The aim was a band gap of 0.67 eV for MgGeN2 (P3m1), to within 0.03 eV, by adjusting the biaxial strain in the (0001) plane. The calculations used r2SCAN in VASP. The available settings are limited to -3, -1.5, 0, +1.5 and +3 %, so the answer has to be taken from among these.

At 0 %, the calculation gives 0.57 eV.

Too low, but with only one run the direction is unknown. A run at +3 % gave 0.23 eV.

Drawing a straight line through the two most recent points puts the target near −0.9 %, so the next run is at −1.5 %, the closest setting available, and it yields 0.74 eV.

Neither −1.5 % nor 0 % gives a result within the tolerance, although the target of 0.67 eV lies between their results and the two are neighbouring settings. The search therefore ends with no match. The better of the two is −1.5 %, at 0.74 eV, and a straight line between the results would meet the target near −0.9 %.